**Screening of crystals of three elements for a chosen bulk modulus**

Among 12 crystals of three elements, one with a bulk modulus of 53.8 GPa, within 4.0 GPa, was sought by calculating candidates in sequence with VASP 6.6.1 and r2SCAN+D3(BJ). I list below the volume per atom of the candidates, as known from earlier calculations.

```
candidate  structure  volume per atom (Å³)
Ga2TeSe          R3m                27.535
Si2SnC         I-42d                16.764
Al2TeSe          R3m                28.001
In3As2P         Imm2                27.153
Sr4Se3S        Pm-3m                29.596
MoTeS         P6_3mc                21.141
Mg4Te3Se        Pmm2                31.106
Sb2Te2Se          Cm                31.002
Hg4SeS3           Pm                25.447
GeBiTe3        P-31m                34.085
Ga3AlN4        P-43m                11.079
HfSeS           P3m1                23.619
```

Among crystals of three elements, a larger volume per atom has mostly gone with a lower bulk modulus in earlier results. This guided the choice of candidates.

A first calculation for Sb2Te2Se gave 30.2 GPa.

As the result was below the target, the next candidate needed a smaller volume per atom. Ga2TeSe, with 27.535 Å³, gave 26.6 GPa.

The result for Ga2TeSe moved away from the target, against the rule of thumb, so the volume per atom is not all that counts. With the result too low, a smaller volume per atom was called for, and HfSeS (23.619 Å³) came next, giving 37.2 GPa.

From the last two results, a linear estimate pointed to a volume per atom of about 17.486 Å³. Among the remaining candidates, Si2SnC was closest, with 16.764 Å³, and its result was 118.5 GPa.

I estimated the required volume per atom at about 22.219 Å³ with a straight line through the last two points. MoTeS, at 21.141 Å³, was the closest match left and gave 53.9 GPa.

Its value matches the target of 53.8 GPa within the tolerance, so this is the crystal I was looking for.